Candidates among crystals that contain barium for a set minimum direct gap

Among 12 crystals that contain barium, we look for one with a minimum direct gap of 3.39 eV ± 0.09 eV. Candidates are calculated one by one with PBE in CP2K.

The formation energy of every candidate is known from earlier calculations and listed below.

```
candidate                  formation energy (eV/atom)
Ba2SnS4 (Ama2)                                -1.4487
Ba3ZrTi2O9 (Amm2)                             -3.1410
Ba2Sn3PbO9 (P4/mmm)                           -1.7622
Ba3HfTi2O9 (P4mm)                             -3.1958
Ba2MgF6 (P-3m1)                               -3.5912
BaSrZr2O6 (Cmmm)                              -3.2793
Ba2CaHf3O9 (Amm2)                             -3.3945
BaCaYBiO6 (F-43m)                             -2.2995
BaZrSn2O7 (Imma)                              -2.1579
BaHfS3 (P3m1)                                 -1.6226
BaCaYAsO6 (F-43m)                             -2.4999
BaLiH3 (cubic perovskite)                     -0.5447
```

The choice follows a trend from earlier results for crystals that contain barium: where the formation energy is higher, the minimum direct gap is mostly smaller.

1. The search starts with Ba3ZrTi2O9, which yields 2.62 eV.
2. The result lies below the target. A crystal with a lower formation energy comes next, Ba2CaHf3O9 (-3.3945 eV/atom), and gives 4.00 eV.
3. Drawing a straight line through the last two points gives a formation energy of about -3.2824 eV/atom for the target. BaSrZr2O6, with -3.2793 eV/atom, is the nearest remaining candidate and gives 3.33 eV.

This is the crystal the search was looking for. It took three runs.